Screening crystals that contain germanium for a target elastic constant C11

Target: an elastic constant C11 of 176 GPa, within 5 GPa, among 11 crystals that contain germanium. Each candidate is calculated in turn with PET-MAD-S 1.6 in UPET.

Known values of the mean nearest-neighbour distance, from earlier calculations, are as follows.

\begin{tabular}{lrr}
\hline
candidate & structure & mean nearest-neighbour distance (Å) \\
\hline
RuGe2 & I4/mcm & 2.54 \\
CuAgPdGe & F-43m & 2.67 \\
GeSiC2 & P6\_3mc & 1.91 \\
Ge2SeS & R-3m & 2.75 \\
Ge3C & P-4m2 & 2.16 \\
GeTe & R3m & 2.83 \\
SiGe3Sn & R3m & 2.47 \\
Si4GeC & P3m1 & 2.17 \\
Ge5Pb & I-4m2 & 2.53 \\
SiGe4Sn3 & P-43m & 2.52 \\
GePb6C5 & R3 & 2.35 \\
\hline
\end{tabular}

Earlier results for crystals that contain germanium show that those with a larger mean nearest-neighbour distance mostly have a lower elastic constant C11. This guides the choice of candidates.

SiGe3Sn was calculated first and gives 110 GPa. That is too low, so a crystal with a smaller mean nearest-neighbour distance is next: GePb6C5, with a mean nearest-neighbour distance of 2.35 Å. It gives 132 GPa. The next choice follows a straight line through the last two results, which reaches the target at a mean nearest-neighbour distance near 2.11 Å. Nearest remaining is Ge3C (2.16 Å), with 176 GPa. Since this crystal fits, the search stops after three runs.